This section finds the biaxial strain in the (001) plane at which the in-plane stress of Zn5NiCu4 (P4/mmm) comes to 0.46 GPa, within 0.05 GPa, using calculations with PET-OMat-S in UPET 0.3.1. Calculations are available only at -1.6, -0.8, +0.8 and +1.6 %.

The first run, at −1.6 %, gives −0.87 GPa. So far the value is too low. It is known that more stretching needs more tensile stress, and this points to −0.8 % as the next setting. The calculation there gives −0.45 GPa. A linear estimate from the two latest runs gives about +0.93 %. Running at +0.8 %, the closest available setting, yields 0.32 GPa. The last step went the right way but not far enough, so the next run is at +1.6 %, further on. It gives 0.44 GPa. That is close enough to the target of 0.46 GPa, and the search stops here.